Searching crystals that contain phosphorus for a target shear modulus

Calculations with PET-OMat-S in UPET, made for one candidate at a time, are to find which of 13 crystals that contain phosphorus has a shear modulus of 29 GPa, within 2 GPa. Earlier calculations give the volume per atom of each candidate, as listed below.

| candidate | structure | volume per atom (Å³) |
|---|---|---|
| Al5As2P3 | R3m | 21.898 |
| GaIn2B2P5 | R3m | 18.935 |
| Al2Ga2SbAs2P | P2 | 24.457 |
| Ba2Pd4Si3P | P4mm | 20.205 |
| In4SbAsP2 | I-42m | 29.602 |
| AlGaInP3 | Cm | 22.553 |
| TaWMo2P4 | Pmm2 | 14.899 |
| AlInP2 | P-4m2 | 23.427 |
| Ge3P2N2 | P2_1/m | 17.278 |
| In2AsP | I-42d | 27.991 |
| Al3Sb2P | I-4m2 | 26.780 |
| Th3YP8 | Pm | 21.131 |
| Zr4AsP7 | Pm | 17.173 |

The choice of candidates rests on earlier results for crystals that contain phosphorus: in these, a larger volume per atom usually comes with a lower shear modulus.

The first candidate is In4SbAsP2, whose shear modulus comes out as 25 GPa.

The value falls short of the target, so the search moves to a smaller volume per atom, taking In2AsP (27.991 Å³). Its result is 29 GPa.

In2AsP meets the target with 29 GPa, after two runs.